Calculations with PBEsol in GPAW are used to find at which pressure the minimum direct gap of BaS (rock salt) comes to 1.985 eV, within 0.004 eV. Runs are possible only at 0, 0.5, 1 and 1.5 GPa.

The search begins at 0 GPa, which gives 2.066 eV. The search started at an end of the range. That result is too high. The remaining settings all lie on one side. We run 1 GPa next and obtain 2.012 eV. A straight line through the last two runs reaches the target at about 1.50 GPa. The nearest available setting is 1.5 GPa. It gives 1.985 eV. The result meets the target of 1.985 eV within the tolerance. The search ends after three runs.